# Finding a wanted density among crystals of three elements

The search covers 10 crystals of three elements for a density of 10.5 g/cm³, within 0.4 g/cm³. Each candidate is run separately with MACE-MPA-0 in MACE. Each candidate's mean atomic mass is known beforehand and listed below.

```
candidate,mean atomic mass (u)
CrMoN2 (P4/mmm),44
YTaO4 (P2/c),56
Cs2MnTe2 (Ibam),115
CoPdPt (I4mm),120
Ni2SiAs (Pmn2_1),55
TiAl3N4 (Pm),23
Al3Ga5O12 (P1),31
MgSi2B2 (Pnnm),20
Hf3Ta5C8 (R-3m),96
Ti3WSi4 (Pmmm),55
```

The choice is guided by earlier results for crystals of three elements: a higher mean atomic mass has mostly come with a higher density.

First up is Ti3WSi4, at 6.3 g/cm³. Since the result falls short of the target, the next candidate is chosen with a higher mean atomic mass. This is Hf3Ta5C8, with a mean atomic mass of 96 u, and its calculation yields 13.8 g/cm³. This is too high. The next candidate should have a lower mean atomic mass. YTaO4, at 56 u, gives 7.3 g/cm³. Outcome: none. By the search rule and the results so far, the mean atomic mass should lie between 56 u and 96 u. No remaining candidate has a mean atomic mass in that interval. The nearest value came from YTaO4 (7.3 g/cm³).